The biaxial strain in the (0001) plane at which Ba3CaNb2O9 (P6_3/mmc) reaches a target mean nearest-neighbour distance

We ask at which biaxial strain in the (0001) plane the mean nearest-neighbour distance of Ba3CaNb2O9 (P6_3/mmc) reaches 2.1541 Å within 0.0009 Å, and answer this with PBEsol calculations in Quantum ESPRESSO. We compute this quantity only at -2, -1, 0, +1 and +2 %.

We start at 0 % and obtain 2.1487 Å.

So far the value is too low. The known trend that stretching a crystal usually moves its atoms apart points toward +1 %, and the run there produces 2.1536 Å.

With this value inside the tolerance around the target of 2.1541 Å, the search concludes.